At what share of As replaced by Sb is the lattice parameter a of KMgAs (P4/nmm) equal to 4.53 Å, within 0.01 Å? We settle this with PBEsol calculations in VASP 6.6.1. Calculations can be done at 0, 25, 50, 75 and 100 % and at no other settings.

Starting at 100 %, we obtain 4.78 Å. We started at the edge of the range and landed too high. From here the search can only go one way, so we try 75 %. This gives 4.72 Å. Still short of the target, so we push on to 25 %, which gives 4.59 Å. A linear estimate from the last two points puts the target near 2 %, so we run at 0 %, the closest setting, and get 4.53 Å. That is within the tolerance, so the search ends here after four runs.